Among 11 crystals that contain aluminium, we seek one whose effective hole mass equals 0.151 mₑ within 0.030 mₑ. The effective hole mass is computed with PBE in FLEUR, for a single candidate per run. The calculations used structures that had first been relaxed with PBEsol. Previous calculations provide the band gap of all candidates, and we summarise them in the table that follows.

\begin{tabular}{lr}
\hline
candidate & band gap (eV) \\
\hline
Sc5AlN6 (Cm) & 0.70 \\
ScAlGaN3 (I4mm) & 0.81 \\
AlP (zinc blende) & 1.59 \\
AlGaInP3 (Imm2) & 1.52 \\
AlB2AsP2 (I-4m2) & 0.58 \\
LaAlPbO4 (I4mm) & 2.41 \\
AlGaSbP (R3m) & 0.41 \\
Li3AlH6 (R-3) & 3.64 \\
YScAl2N4 (P2/m) & 0.65 \\
YAl2GaN4 (P-42m) & 1.89 \\
AlBiO3 (R-3c) & 2.56 \\
\hline
\end{tabular}

Among crystals that contain aluminium, a larger band gap mostly goes with a larger effective hole mass, as earlier results show. We use this to choose which candidate to calculate.

For Li3AlH6, the first candidate, the effective hole mass is 1.048 mₑ. Since we are above the target, we move to a smaller band gap. AlP, at 1.59 eV, gives 0.354 mₑ. Linear estimate from the last two points: a band gap of about 0.99 eV. The closest remaining candidate is ScAlGaN3, at 0.81 eV, and it yields 0.332 mₑ. Too high. The next candidate should have a smaller band gap, so we take AlGaSbP, whose band gap is 0.41 eV. Result: 0.152 mₑ. This value matches the target of 0.151 mₑ, so the crystal is the one sought, and we stop here.